# Mo10Si3Ge3 (Fmm2): finding the strain along [100] under uniaxial stress that gives the wanted density

The question here is which strain along [100] under uniaxial stress gives Mo10Si3Ge3 (Fmm2) a density of 8.924 g/cm³, within 0.006 g/cm³. I calculated it with PBE in GPAW. The only settings available for runs are -2.4, -1.6, -0.8 and 0 %.

First run: -2.4 %, result 8.964 g/cm³.

The result so far is too high. Since stretching a crystal usually lowers its density, I moved to -0.8 %, which gives 8.891 g/cm³.

The linear estimate from the last two points is about -1.52 %. I ran the closest available setting, -1.6 %, and got 8.928 g/cm³.

That is close enough to 8.924 g/cm³, so I ended the search here.